**Screening of films with (110) faces that contain carbon for a target electron affinity**

Target: an electron affinity of 2.29 eV, within 0.08 eV, among 11 films with (110) faces that contain carbon. Each candidate is calculated separately with r2SCAN in VASP. The candidates and their band gap, taken from earlier calculations:

| candidate | crystal structure | film | band gap (eV) |
|---|---|---|---|
| Al4CO4(110) | Cmc2_1 | 9.6 Å | 0.3 |
| SrC2(110) | I4/mmm | 14.6 Å | 2.0 |
| Si2GeC(110) | I-42d | 3.5 Å | 0.9 |
| CaC2(110) | I4/mmm | 13.5 Å | 1.8 |
| HfSi2C3(110) | Cmc2_1 | 9.9 Å | 1.0 |
| Ge3C2(110) | Imm2 | 11.4 Å | 0.3 |
| SiC(110) | zinc blende | 15.4 Å, H-capped | 2.1 |
| C(110) | diamond | 7.5 Å, H-capped | 2.6 |
| TaC(110) | zinc blende | 6.8 Å | 0.3 |
| Mg2C(110) | antifluorite | 7.7 Å | 0.5 |
| SnC(110) | zinc blende | 5.4 Å, H-capped | 2.6 |

In earlier results for films with (110) faces that contain carbon, band gap and electron affinity mostly move in opposite directions, with a larger band gap corresponding to a smaller electron affinity. Candidates are chosen accordingly.

The first candidate is TaC(110). Its electron affinity comes out as 4.04 eV. Since the result exceeds the target, the search turns to SrC2(110), whose band gap is larger, at 2.0 eV. Its result is 2.83 eV. The value is above the target. The next candidate, SnC(110), has a larger band gap (2.6 eV) and gives 2.25 eV. With a deviation from 2.29 eV inside the tolerance, this crystal is the one sought.